This page records a search for the biaxial strain in the (0001) plane that brings the density of Si7Sn3 (R3m) to 3.827 g/cm³ (tolerance 0.007 g/cm³), using r2SCAN as implemented in the unnamed code. Results can be obtained at -2.4, -1.6, -0.8 and 0 %, but not at intermediate or further settings.

The first run, at 0 %, gives 3.782 g/cm³. The result up to this point is too low. Given that stretching a crystal usually lowers its density, the setting -1.6 % is taken next, and it gives 3.879 g/cm³.

From a linear estimate based on the last two runs, about -0.74 % is expected to give the target. The calculation is therefore run at -0.8 % and returns 3.830 g/cm³. This meets the target: at -0.8 % the value is 3.830 g/cm³.